## Ga2In2As3P (P3m1): finding the biaxial strain in the (10-10) plane that gives the wanted mean nearest-neighbour distance

For Ga2In2As3P (P3m1), which biaxial strain in the (10-10) plane gives a mean nearest-neighbour distance of 2.5520 Å? A result within 0.0010 Å counts. We find out with PBE in CP2K 2026.2. Only a fixed set of settings can be run: 0, +1, +2 and +3 %.

The first run, at 0 %, gives 2.5224 Å. The last value was too low. Since stretching a crystal usually moves its atoms apart, the right move is toward +2 %. The result there is 2.5448 Å. A straight line through the last two points meets the target at roughly +2.6 %. So we try +3 % next. The result is 2.5519 Å. Good, that is within the tolerance. No more runs are needed.